**Finding a wanted ionisation energy among films with (110) faces**

This search asks which of 13 films with (110) faces has an ionisation energy of 5.3 eV to within 0.1 eV. Candidates are calculated one by one with PBE, using GPAW 26.7.0.

The band gap of each candidate is known from previous calculations and is given in the table.

| candidate | crystal structure | film | band gap (eV) |
|---|---|---|---|
| Cd7Te2S5(110) | – | 15 Å, Te at the surface | 0.685 |
| MgO(110) | rock salt | 10.5 Å | 1.996 |
| Pb5TeS4(110) | C2/m | 8.2 Å | 1.133 |
| Zn2CdO3(110) | – | 10 Å, Cd at the surface | 0.362 |
| GaBi(110) | zinc blende | 4.6 Å | 0.627 |
| HfTiO4(110) | I4_1/amd | 7.2 Å | 3.035 |
| NaBr(110) | rock salt | 4.3 Å | 3.930 |
| SnSiO4(110) | I4_1/amd | 7.0 Å | 1.735 |
| CdPdO2(110) | Pmna | 3.5 Å | 0.643 |
| SiC(110) | zinc blende | 4.7 Å, H-capped | 2.718 |
| LiCl(110) | rock salt | 20.0 Å | 5.169 |
| LiI(110) | rock salt | 4.3 Å | 3.930 |
| PbSe(110) | rock salt | 4.4 Å | 1.548 |

For films with (110) faces, earlier results suggest that the band gap and the ionisation energy tend to rise together. That helps in choosing which candidate to try. The first candidate is Cd7Te2S5(110), and its ionisation energy comes out as 5.0 eV. This is too low, so we go to a crystal with a larger band gap: Pb5TeS4(110), whose band gap is 1.133 eV. It gives 4.6 eV. With Pb5TeS4(110), we moved away from the target, which the rule of thumb did not predict. The band gap alone does not decide the outcome. The search continues. We need a higher value, so we choose MgO(110) with its larger band gap of 1.996 eV. It gives 4.7 eV. Too low, so we pick a larger band gap. For SiC(110), with 2.718 eV, we get 5.2 eV. The search ends here, since this crystal is the one sought.